# A wanted Young's modulus for CaTe (rock salt) by adjusting the biaxial strain in the (001) plane

The aim is the biaxial strain in the (001) plane at which CaTe (rock salt) has a Young's modulus of 66.1 GPa, to within 0.4 GPa. Calculations use PBEsol in Quantum ESPRESSO. The choice is limited to -1, 0, +1 and +2 %, since calculations are possible at these settings and at no others.

Starting at +2 %, the result is 58.0 GPa.
Since the first run already used an end setting and fell short, the remaining candidates all lie on one side of it. Of these, +1 % was tried next and gave 60.7 GPa.
A linear estimate puts the target at roughly −1.0 %, so the next run is at −1 %, the closest setting. It gives 66.2 GPa.
This is within the tolerance. The search is complete after three runs.